Finding the biaxial strain in the (0001) plane that gives GaN (wurtzite) the effective hole mass we want

We want to find the biaxial strain in the (0001) plane at which GaN (wurtzite) has an effective hole mass of 0.339 mₑ, give or take 0.006 mₑ. To get there, we run PBE in CP2K. The runs are limited to 0, +1, +2 and +3 %, with nothing in between.

Starting at 0 %, we get 0.408 mₑ. Too high on the first try, and that was at the end of the range, so there is nothing further in that direction. We go to +2 %, which comes out at 0.320 mₑ. The results at 0 % and +2 % straddle the target, so we go to +1 %, between the two, and get 0.351 mₑ. We end up between +1 % and +2 %, two adjacent settings whose results straddle 0.339 mₑ. Neither is close enough. If we pick the nearer, that's +1 % at 0.351 mₑ, and a straight line between the two results crosses the target at around +1.4 %.

All the runs we just went through are collected below, in the order they were made.

| strain (%) | hole mass (mₑ) |
|---|---|
| 0 | 0.408 |
| 2 | 0.320 |
| 1 | 0.351 |